Screening crystals of four elements for a target formation energy

Calculations with PBE in Quantum ESPRESSO 7.5 are used to identify which of 13 crystals of four elements has a formation energy of -0.369 eV/atom, within 0.090 eV/atom. The candidates are treated one at a time. For all candidates, the mean atomic mass is available beforehand. The values are as follows.

| candidate | mean atomic mass (u) |
|---|---|
| La2VNiO6 (P4/mmm) | 48.34 |
| Al2Ga3AsP4 (R3m) | 46.20 |
| FeCo3Ni3Pt (P4mm) | 75.48 |
| KLi2AgF4 (I-4) | 29.61 |
| ZrTaNbN3 (C2/c) | 67.85 |
| ZrHf3V2Re6 (P3m1) | 153.82 |
| Cu2Ag3PdSn2 (Pm) | 99.32 |
| LiMn2InTe4 (I-42m) | 92.75 |
| Mg2GeSnO4 (Pm) | 37.99 |
| Cu2PbP2Cl2 (Fmm2) | 66.73 |
| Si2GeSnO8 (Immm) | 31.29 |
| HfFeCu6Sb4 (I4mm) | 91.89 |
| YAlIn2N4 (P3m1) | 50.19 |

Within crystals of four elements, earlier results show a higher formation energy mostly accompanying a higher mean atomic mass, which guides the selection. A first calculation for La2VNiO6 yields -2.548 eV/atom. Since the value is too low, a candidate with a higher mean atomic mass follows, namely ZrHf3V2Re6 with 153.82 u. The calculation gives -0.410 eV/atom. Having reached the target after two runs, the search ends with this crystal.